The aim is the pressure at which Mg3PbS4 (R3m) has a minimum direct gap of 1.63 eV, within 0.01 eV. Runs with PBEsol in VASP are used to find it. Runs are available only at 0, 1.5, 3, 4.5 and 6 GPa.

The search starts at 1.5 GPa, which gives 1.66 eV. Since the value is too high and its trend unknown, the next run goes to 3 GPa and gives 1.63 eV. This lies within the tolerance of the target, so the search ends.